The question considered here is which biaxial strain in the (001) plane gives Si5GeN8 (Pm) a mean nearest-neighbour distance of 1.745 Å, to within 0.001 Å. It is answered with r2SCAN calculations carried out in VASP 6.6.1. The set of settings at which calculations were possible is limited to -2, -1, 0, +1 and +2 %.

A first run is made at 0 %, giving 1.736 Å.

At this stage the result is too low. It is known that stretching a crystal usually moves its atoms apart, and the search therefore moves to +2 %. This setting gives 1.745 Å.

This lies within the tolerance around the target of 1.745 Å, and the search ends after two runs.